Target: a density of 5.627 g/cm³ for ZnGeN2 (R3m), within 0.010 g/cm³. Variable: biaxial strain in the (0001) plane. Method: PW91 in SIESTA. The set of possible settings is fixed. It consists of -1.6, -0.8, 0, +0.8 and +1.6 %.

Start at +1.6 %. Result: 5.562 g/cm³. Because stretching a crystal usually lowers its density and the current value is too low, the next setting to try is +0.8 %. This yields 5.630 g/cm³.

The result is close enough to the target 5.627 g/cm³. No further run is needed. Exactly 5.627 g/cm³ lies at roughly +0.835 %, by interpolation between the runs.